Target: a shear modulus of 63.4 GPa for La2SO2 (P-3m1), with a tolerance of 0.5 GPa. We vary the pressure and calculate each case with PBEsol in VASP. The settings we can actually compute are 0, 4, 8 and 16 GPa, and no others.

We start at 0 GPa and get 53.4 GPa.
The first run used a setting at the end of the range. Its result was too low. Only settings on one side remain. The next run uses 4 GPa. It gives 57.0 GPa.
A straight line through the last two runs reaches the target at about 11.1 GPa. The nearest available setting is 8 GPa, and it gives 59.7 GPa.
From the last two runs, a straight line gives about 13.5 GPa. Closest available is 16 GPa, which gives 63.1 GPa.
This is close enough to 63.4 GPa, within the tolerance. The search ends after four runs.